At which share of Nb replaced by Ta does NbN (NiAs type) reach a lattice parameter c of 5.5196 Å, within 0.0006 Å? This is determined by calculations with PBEsol in Quantum ESPRESSO. Calculations are available only at 0, 5.56, 12.5 and 25 %.

Run 1: 12.5 %, result 5.5182 Å.

Too low. To find the direction, the next run is made at 25 %, giving 5.5211 Å. The search ends without a match. The target 5.5196 Å lies between the results for the adjacent settings 12.5 % and 25 %, and both are outside the tolerance. 12.5 % comes closest (5.5182 Å). A straight line between the two results gives about 18.5 %.